We have 10 crystals of space group P4mm and want one whose mean nearest-neighbour distance is 2.2071 Å, plus or minus 0.0200 Å. One candidate at a time, we calculate it with r2SCAN in the unnamed plane-wave code. For each candidate the mean atomic mass is already available, as listed below.

```
candidate     mean atomic mass (u)
ZrTi2TaN4                     53.0
PdPtRu3Si5                    74.5
Ni2Ru2SiGe                    70.0
LaAg2SbSe2O2                  83.3
Zr2Nb2CN3                     52.8
Ti2W2SiGe                     94.0
YSc2In3N6                     50.6
Nb2Si2CN                      44.7
NbCuRhRu                      90.1
Sr2ZrTiO6                     41.0
```

We can lean on what is known for crystals of space group P4mm. There, those with a higher mean atomic mass have mostly shown a larger mean nearest-neighbour distance, and this guides the choice.

1. First we calculate NbCuRhRu. The result is 2.6250 Å.
2. The result is above the target, so we pick a crystal with a lower mean atomic mass, namely Zr2Nb2CN3 at 52.8 u, and get 2.2086 Å.

That is within the tolerance, so this crystal is the one we were looking for, found after two runs.